**Setting the lattice parameter b of GaP (R-3m) through the choice of share of P replaced by N**

We seek the share of P replaced by N at which the lattice parameter b of GaP (R-3m) reaches 3.28 Å within 0.03 Å, using calculations with PBEsol in Quantum ESPRESSO 7.5. Calculations are available only at 0, 16.7, 66.7, 83.3 and 100 %.

A first run at 66.7 % gives 3.38 Å.

The result is above the target. To find the direction, a second run is made at 0 %, which gives 3.83 Å.

A straight line through the last two runs reaches the target at about 82 %. The nearest available setting, 83.3 %, gives 3.27 Å.

This lies within tolerance, so the search stops after three runs.